Finding the biaxial strain in the (001) plane that gives Sb6Te4Se3S2 (Cm) its wanted in-plane stress

This search targets an in-plane stress of −0.80 GPa, within 0.20 GPa, for Sb6Te4Se3S2 (Cm). The variable is the biaxial strain in the (001) plane, and PBE+D3(BJ) calculations in VASP supply each value. Only the settings -2, -1, +1 and +2 % enter the calculations, so the answer must come from among them.

A first run at −2 % returns −1.88 GPa. The value so far is too low. Since more stretching needs more tensile stress, the search moves to +1 %, which gives 0.77 GPa. A linear estimate places the target at about −0.8 %. Taking the nearest available setting, −1 %, we obtain −0.90 GPa. With this result inside the tolerance, the search concludes.